Finding the share of Ge replaced by Cr at which GeTe (R3m) reaches a wanted distance to the site's neighbours

We look for the share of Ge replaced by Cr at which GeTe (R3m) has a distance to the site's neighbours of 3.0562 Å (to within 0.0060 Å), using r2SCAN in the unnamed code. Runs can be performed at 0, 3.7, 6.25 and 12.5 %, but not at any intermediate setting.

We start at 3.7 %, which gives 2.9460 Å. The result falls short of the target, and with one point the direction is unclear. At 12.5 % we obtain 2.9348 Å. Since the value moved away from the target, we turn to 0 %, which yields 3.0567 Å. That result meets the target of 3.0562 Å within the tolerance, and we stop after three runs.